The target is a band gap of 2.457 eV for C (P6_3/mmc), within 0.030 eV. The setting to vary is thickness of a hydrogen-capped film with (10-10) faces. Each run uses r2SCAN+D4 in VASP. The crystal structures were relaxed beforehand with PBEsol. The settings at which a calculation may be performed are restricted to 4.3, 6.5, 8.7 and 10.8 Å.

At 4.3 Å, the first run yields 2.984 eV. The first value was too high. It came from a setting at the end of the range. Every other setting lies on the same side. We try 6.5 Å and get 2.738 eV.

The last step went the right way but not far enough. So the next run is further on, at 8.7 Å. It gives 2.595 eV. Progress, but not enough. The next run goes further, to 10.8 Å. The result is 2.466 eV. The target is met within the tolerance. That ends the search after four runs.